Sought is the biaxial strain in the (001) plane at which TaNb3C2N2 (I4/mmm) has a density of 9.81 g/cm³, within 0.01 g/cm³. Calculations with r2SCAN in VASP are used. Calculations can be carried out only at -1.5, -1, -0.5 and 0 %.

A first run is made at -1 %, giving 9.84 g/cm³. It is known that stretching a crystal usually lowers its density. With the current value too high, 0 % was therefore chosen next, and 9.69 g/cm³ was obtained.

The results at -1 % and 0 % bracket the target. The next run, at -0.5 %, gives 9.77 g/cm³. The target of 9.81 g/cm³ is bracketed by the adjacent settings -1 % and -0.5 %, neither of which is close enough. The best available result is therefore 9.84 g/cm³, from -1 %. A straight line between the two results reaches 9.81 g/cm³ at approximately -0.79 %.